Search among films that contain lead for a target electron affinity

Starting from 14 films that contain lead, candidates were calculated one by one with PBE0@PBE in GPAW to find one with an electron affinity of 2.82 eV, within 0.09 eV. The crystal structures had been relaxed with PBEsol before these calculations. Values of the band gap were available from earlier calculations for all candidates. They are collected in the table below.

```
candidate         crystal structure                     film  band gap (eV)
PbF2(010)                      Pnma                    9.6 Å           6.26
Pb2SeS(110)                  P4/mmm                    6.0 Å           2.64
Pb3Te2Se(10-10)               P-3m1                   15.5 Å           1.55
CdPbS2(10-10)                  R-3m                    3.5 Å           1.98
SnPbSeS(11-20)                  R3m                    6.3 Å           1.26
Ba2PbO4(001)                 I4/mmm                    6.6 Å           3.29
Ge2SnPb3Te6(110)                  –  10 Å, Ge at the surface           1.34
Pb3TeSe2(110)                I4/mmm                    6.2 Å           2.06
CaPbTe2(11-20)                 R-3m                    6.8 Å           1.61
Ca2PbF6(10-10)                P-3m1                   10.3 Å           6.78
Pb3SeS2(110)                 I4/mmm                   11.9 Å           2.17
BaPbH2Cl2(100)                    –   9 Å, Pb at the surface           3.63
Pb4TeSe2S(100)                 C2/m                   14.2 Å           2.09
PbTe(110)                 rock salt                   13.6 Å           1.80
```

Candidates were chosen using a trend seen in earlier results for films that contain lead, where a larger band gap mostly came with a smaller electron affinity.

The search began with CaPbTe2(11-20), whose electron affinity came out as 3.16 eV. The value exceeded the target, so the search moved to a larger band gap, taking Pb3SeS2(110) (2.17 eV). It gave 2.82 eV. The search ended here, since this crystal was the one being looked for.